### On the choice of pressure that gives Cs2InCuI6 (Fm-3m) a desired volume per atom

Calculations with r2SCAN in the unnamed code are used to determine the pressure at which Cs2InCuI6 (Fm-3m) attains a volume per atom of 36.938 Å³, to within 0.200 Å³. At our disposal are runs at the settings 0, 1, 2 and 4 GPa and at no others, and it is within this set that the answer has to be found.

At 0 GPa, the starting point, the result is 39.766 Å³. It is known that pressure lowers the volume per atom. With the current value too high, this fixes the side on which the search must continue, and the run with 1 GPa returned 38.252 Å³. Drawing a straight line through the last two points, one expects the target near 1.9 GPa. The run at 2 GPa, the nearest setting to this, yields 37.028 Å³. This meets the target 36.938 Å³ within the tolerance, which concludes the search after three runs.